**Finding a crystal with a target density among crystals of space group P-3m1 that contain nitrogen**

This section describes a search among 12 crystals of space group P-3m1 that contain nitrogen for a density of 14.6 g/cm³, within a tolerance of 0.3 g/cm³. Each candidate was calculated in turn with PBEsol as implemented in VASP 6.6.1. For all candidates, the mean atomic mass is already known. The values are given in the following table.

```json
[
  {"candidate": "Zr2TiN3", "mean atomic mass (u)": 45.4},
  {"candidate": "TiVN2", "mean atomic mass (u)": 31.7},
  {"candidate": "Zr3HfTi2N6", "mean atomic mass (u)": 52.7},
  {"candidate": "Hf2TiN3", "mean atomic mass (u)": 74.5},
  {"candidate": "Ti7CrN8", "mean atomic mass (u)": 31.2},
  {"candidate": "NbMo3N4", "mean atomic mass (u)": 54.6},
  {"candidate": "ZrHf2CN2", "mean atomic mass (u)": 81.4},
  {"candidate": "Nb4CN3", "mean atomic mass (u)": 53.2},
  {"candidate": "Ti4BS2N", "mean atomic mass (u)": 35.1},
  {"candidate": "HfTaN2", "mean atomic mass (u)": 96.9},
  {"candidate": "Sr2HN", "mean atomic mass (u)": 47.6},
  {"candidate": "TiNb2CN2", "mean atomic mass (u)": 45.6}
]
```

The choice is guided by earlier results for crystals of space group P-3m1 that contain nitrogen: those with a higher mean atomic mass mostly also have a higher density.

1. The first candidate is Ti4BS2N, whose density comes out as 4.7 g/cm³.
2. Too low a value calls for a higher mean atomic mass. The next candidate is HfTaN2, at 96.9 u, and it gives 14.4 g/cm³.

This meets the target: HfTaN2 gives 14.4 g/cm³. In total, two runs were made.